### Searching crystals of space group R3m that contain fluorine for a target band gap

We search 9 crystals of space group R3m that contain fluorine for a band gap of 1.189 eV, within 0.100 eV, calculating one candidate at a time with PBE in GPAW 26.7.0. We know the volume per atom of every candidate from earlier calculations. The table shows them.

```
candidate     volume per atom (Å³)
BaCeO2F2                    16.805
Cs2GaTlBr3F3                29.271
Cs2GaTlCl3F3                26.543
Sr2ClF3                     20.718
BaSnO2F2                    15.180
Cs2GaTlI3F3                 36.428
BaZrO2F2                    14.984
Cs2Ga2Cl3F3                 25.030
Cs2Tl2Cl3F3                 29.053
```

Here the volume per atom helps us. For crystals of space group R3m that contain fluorine, earlier results show that a larger volume per atom mostly means a smaller band gap, so we pick candidates accordingly. We begin with Sr2ClF3 and get 5.840 eV. The result is above the target, so we go for a larger volume per atom. With Cs2GaTlI3F3, at 36.428 Å³, we get 1.239 eV. That matches what we want, so this crystal is our answer.